## Target Poisson's ratio for NaF (rock salt), varying the share of F replaced by H

Goal: find the share of F replaced by H at which the Poisson's ratio of NaF (rock salt) reaches 0.2351, within 0.0030. Calculations with PW91 in GPAW answer this. Possible settings: 0, 25, 50, 75 and 100 % only.

A first calculation at 25 % yields 0.2252.

That is too low, and one run does not show which way to go, so a second run is made at 50 %. It gives 0.2127.

Drawing a straight line through the last two results puts the target near 5 %. Next run at 0 %, the nearest available, gives 0.2344.

The search ends with this run, as the result lies within the tolerance.